The question addressed here is what pressure gives Al2Ga6Te3Se3S2 (Pm) a mean nearest-neighbour distance of 2.4301 Å, to within 0.0030 Å. Each step is a calculation with PBE+D3(BJ), carried out in GPAW. The available settings are limited to 0, 1.5, 3, 4.5 and 6 GPa.

Run 1 is at 0 GPa and gives 2.4712 Å. The value so far is too high. Since pressure usually brings the atoms closer together, the next run used 1.5 GPa, which gave 2.4556 Å. On a straight-line estimate the target falls at about 4.0 GPa, so the next run is at the nearest setting, 4.5 GPa. It gives 2.4293 Å. As this is close enough to the target of 2.4301 Å, no further runs were needed.